The aim is to find the thickness of a film with (111) faces at which the band gap of Li2Te (antifluorite) reaches 2.712 eV, within 0.020 eV. Calculations with PBE in FLEUR MaX-R8.1 are used to answer this. All structures used here had first been relaxed with PBEsol. The choice is limited to 3.7, 7.4, 11.2 and 14.9 Å, because runs were possible only at these settings.

We start at 11.2 Å, which gives 2.828 eV.
The value is too high. Since a single run does not show the direction, a second run follows at 3.7 Å, giving 3.182 eV.
This moved away from the target, so we go to the other side, to 14.9 Å, which gives 2.714 eV.
The result lies close enough to 2.712 eV to count as a match, and the search stopped here.

The complete set of runs, in the order in which they were made, is shown in the table below.

```
thickness (Å),band gap (eV)
11.2,2.828
3.7,3.182
14.9,2.714
```